## Search for a target volume per atom among crystals of space group P-1

This entry documents a search among 15 crystals of space group P-1 for a volume per atom of 9.214 Å³ (tolerance 0.200 Å³), evaluating candidates individually with PBEsol in VASP.

Listed below is the mean atomic mass of each candidate, which is known beforehand.

<table>
<tr><th>candidate</th><th>mean atomic mass (u)</th></tr>
<tr><td>ZnGe2O5</td><td>36</td></tr>
<tr><td>ZrSiGeSnO8</td><td>37</td></tr>
<tr><td>NaMnO2</td><td>27</td></tr>
<tr><td>ZrHfTi2O8</td><td>41</td></tr>
<tr><td>CuIr</td><td>128</td></tr>
<tr><td>Fe2SbAsS2</td><td>62</td></tr>
<tr><td>WMo3</td><td>118</td></tr>
<tr><td>Li4TeO5</td><td>24</td></tr>
<tr><td>Ag2PbP2O7</td><td>50</td></tr>
<tr><td>BaGe2O5</td><td>45</td></tr>
<tr><td>MgWH2O5</td><td>32</td></tr>
<tr><td>Ge2Sb2Te5</td><td>114</td></tr>
<tr><td>Al2SiO5</td><td>20</td></tr>
<tr><td>Sr3Cu2PbO6</td><td>58</td></tr>
<tr><td>ZrTiSi4</td><td>42</td></tr>
</table>

Earlier results for crystals of space group P-1 show that those with a higher mean atomic mass mostly have a larger volume per atom. This guides the choice of the next candidate.

The search starts with ZrSiGeSnO8, which gives 10.411 Å³. To bring the result down, a crystal with a lower mean atomic mass is chosen, namely MgWH2O5 at 32 u, and it yields 11.806 Å³. For MgWH2O5, the value departed from the target against expectation, which indicates that the mean atomic mass is not the only relevant factor. As the result exceeds the target, the next candidate should have a lower mean atomic mass. Li4TeO5, with 24 u, yields 9.159 Å³. This crystal is the one that was sought, and the search ends here.